**Screening crystals of space group R-3m that contain chlorine for a target minimum direct gap**

Here we search 9 crystals of space group R-3m that contain chlorine for a minimum direct gap of 1.76 eV, allowing 0.06 eV either way. Every calculation is an LDA run in FLEUR, made for one candidate before moving on. The crystal structures had been relaxed beforehand with PBEsol.

We start from the following table, which gives the known mean atomic mass of each candidate.

```
candidate  mean atomic mass (u)
BaCdCl2F2                 59.77
Tl2BrCl                  131.03
BaHgCl2F2                 74.47
LiInCl4                   43.93
Sr2NCl                    56.17
BaZnCl2F2                 51.93
Li2HCl                    12.58
Ca2NCl                    32.40
Ba2NCl                    81.03
```

Earlier results for crystals of space group R-3m that contain chlorine show that those with a higher mean atomic mass mostly have a smaller minimum direct gap. We use this to guide the choice.

We begin with Ba2NCl, and its minimum direct gap is found to be 0.86 eV.

The target has not been reached, and so the next choice is LiInCl4, with a lower mean atomic mass (43.93 u). This gives 2.30 eV.

A linear estimate from the last two results points to a mean atomic mass of roughly 57.84 u. Among those not yet tried, Sr2NCl lies nearest with 56.17 u, and we obtain 1.73 eV.

This is the crystal we were looking for, so the search ends here.